Calculations with SevenNet-0 in SevenNet 0.13.0 were used to determine the biaxial strain in the (100) plane for which Si3Ge (P2/m) reaches a mean nearest-neighbour distance of 2.3633 Å, within 0.0010 Å. Calculations are available only at -2.4, -1.6, -0.8 and 0 %, so the answer is limited to these settings.

A first calculation at 0 % yields 2.3791 Å.

Given that stretching a crystal usually moves its atoms apart, a value that is too high points toward −1.6 %, and the run there gave 2.3633 Å.

That is close enough to the target, 2.3633 Å, and the search stops here after two runs.